# Ionisation energy across films with (11-20) faces and choice of a crystal with the wanted value

Here the question is which of 13 films with (11-20) faces reaches an ionisation energy of 5.59 eV within 0.10 eV, answered by calculating one candidate at a time with LDA in SIESTA 5.4.2. For every crystal, the structure entering these calculations had first been relaxed with PBEsol. Each candidate's band gap has been obtained in earlier calculations. The values are summarised in the following table.

```
candidate         crystal structure             film  band gap (eV)
ZnCdSeS(11-20)                 P3m1            6.0 Å           2.23
In2AsP(11-20)                   R3m           10.6 Å           0.91
BaSrZnAs2(11-20)               P3m1            8.7 Å           0.85
LiNbS3(11-20)                   R-3            9.2 Å           0.77
Zn4CdS5(11-20)                  R3m            3.8 Å           3.03
LiNbO3(11-20)                   R3c            7.7 Å           2.59
GeSn(11-20)                    R-3m  6.5 Å, H-capped           0.86
MgZn2CdO4(11-20)               P3m1            6.6 Å           1.38
HfSiC2(11-20)                   R3m            8.2 Å           0.70
B2SbAs(11-20)                   R3m            3.5 Å           1.12
ZrZnO3(11-20)                   R3c            7.9 Å           3.27
CdHgTeS(11-20)                  R3m            6.6 Å           1.22
Zn2SeS(11-20)                   R3m            3.9 Å           3.09
```

Since, for films with (11-20) faces, a larger band gap has mostly been found together with a higher ionisation energy, this trend served as a guide for the choice.

1. First in line is MgZn2CdO4(11-20), yielding 5.81 eV.
2. As the value is above the target, CdHgTeS(11-20) is chosen next for its smaller band gap of 1.22 eV, and it gives 5.57 eV.

The search thus ends with this crystal, which meets the target within the tolerance.